### Reaching a chosen mean nearest-neighbour distance in LaSc2SbO6 (R32) by adjusting the pressure

At which pressure does LaSc2SbO6 (R32) attain a mean nearest-neighbour distance of 2.132 Å, within 0.003 Å? r2SCAN calculations in VASP address this. We considered exclusively the values 0, 4, 8, 12 and 16 GPa.

Initially, at 12 GPa, the value is 2.088 Å. At this stage the result is too low. It is known that pressure usually brings the atoms closer together. The search therefore moves to 8 GPa, which yields 2.101 Å. Linear estimation from the last two points suggests about -1.5 GPa, so 0 GPa is run next, yielding 2.131 Å. The result agrees with the target of 2.132 Å within the tolerance, and the search is complete.